## Screening of crystals that contain zinc for a target mean nearest-neighbour distance

Which of 10 crystals that contain zinc has a mean nearest-neighbour distance of 2.044 Å within 0.020 Å? To answer this, the mean nearest-neighbour distance was calculated candidate by candidate using PBEsol in the unnamed code. The candidates and their known values of mean atomic mass are given in the table below.

```
candidate    structure  mean atomic mass (u)
Zn2CdSe2S         P3m1                 72.20
ZnCoO2           P-4m2                 39.08
ZnN        zinc blende                 39.69
ZnCd3S4          I-42m                 66.36
Zn6Se5S           C2/m                 68.27
HfZn2SnO6           R3                 52.40
Zn2CdSe3    I2_12_12_1                 80.01
ZnGa2S4          I-42m                 47.58
Sc2ZnO4         spinel                 31.33
Mg2ZnO3       P6_3/mmc                 27.00
```

Among crystals that contain zinc, a higher mean atomic mass has mostly gone with a larger mean nearest-neighbour distance in earlier results, and the selection was made accordingly. First, Zn2CdSe3 was calculated. The result is 2.504 Å. Since the value exceeds the target, ZnGa2S4 was taken next because of its lower mean atomic mass of 47.58 u. The result is 2.296 Å. The value lies above the target. Mg2ZnO3, whose mean atomic mass is lower at 27.00 u, was calculated next and gives 2.010 Å. A straight line through the last two results puts the target at a mean atomic mass of about 29.45 u. Of the remaining candidates, Sc2ZnO4 (31.33 u) comes nearest and gives 2.039 Å. This crystal meets the criterion, and the search stops here.